# Target minimum direct gap within crystals of three elements

The question is which of 9 crystals of three elements has a minimum direct gap of 4.340 eV, within 0.300 eV. The minimum direct gap is calculated for one candidate at a time with HSE06 in VASP. Before these calculations, all structures were relaxed with PBEsol.

The candidates and their known mean atomic masses are listed below.

```
candidate     structure  mean atomic mass (u)
SnPb4S5            R-3m                110.78
ScAl2N3            Immm                 23.49
Ta2ZnO6        P4_2/mnm                 58.14
HfAlAu     half-Heusler                134.15
NaAlO2             R-3m                 20.49
K2ClF            P4/mmm                 33.16
In3Sb2As          I-4m2                110.48
Mg4Ta2O9           P321                 40.21
MgZn2O3           I-4m2                 33.84
```

The choice of candidate follows a rule for crystals of three elements. In earlier results, a higher mean atomic mass mostly came with a smaller minimum direct gap.

First, NaAlO2 is calculated. It gives 6.775 eV. The target is lower. Hence Ta2ZnO6 is tried, whose mean atomic mass is higher at 58.14 u. Its value is 4.439 eV. The crystal matches the target within the tolerance. No further candidates are needed.